**Surface energy across films with (110) faces: search for a target value**

Goal: a surface energy of 4.7 J/m² (tolerance 0.1 J/m²) among 9 films with (110) faces. Method: r2SCAN in VASP, one candidate per run.

From earlier calculations I already have the mean nearest-neighbour distance for every candidate, as shown in the following table.

```
candidate,crystal structure,film,mean nearest-neighbour distance (Å)
SiN2(110),Pa-3,9.4 Å,1.5993
Nb2O5(110),C2/m,7.3 Å,1.8324
AlAs(110),zinc blende,4.1 Å,2.3830
FeSi2(110),fluorite,3.8 Å,2.2645
HfTiN2(110),P4/mmm,8.8 Å,2.0947
ZnSe(110),zinc blende,11.9 Å,2.4146
NbN(110),I4_1md,7.1 Å,2.1348
Cs2SnCl6(110),Fm-3m,7.3 Å,2.6971
NiRu2Si2Ge(110),P4/mmm,4.2 Å,2.4292
```

For films with (110) faces, earlier results show that a larger mean nearest-neighbour distance mostly goes with a lower surface energy, and I choose the next candidate on that basis.

1. I started with AlAs(110) and obtained 0.7 J/m².
2. Since the value falls short of the target, I took SiN2(110), whose mean nearest-neighbour distance is smaller at 1.5993 Å. The result was 4.7 J/m².

The calculation for SiN2(110) gave 4.7 J/m², which meets the target of 4.7 J/m². The search took two runs.